Finding the biaxial strain in the (0001) plane that gives InAlN2 (P3m1) a target band gap

The task is to find the biaxial strain in the (0001) plane at which InAlN2 (P3m1) has a band gap of 1.013 eV, to within 0.007 eV. The calculations use PBE+D3(BJ) in ABINIT. The available settings are -2, -1, 0, +1 and +2 %, and no others can be used for a run.

We start at 0 % and obtain 0.970 eV. The result falls short of the target. To see which way to go, we make a second run at +2 %, giving 1.015 eV.

Since this lies within the tolerance, we stop here. By interpolation, the setting for exactly 1.013 eV is about +1.91 %.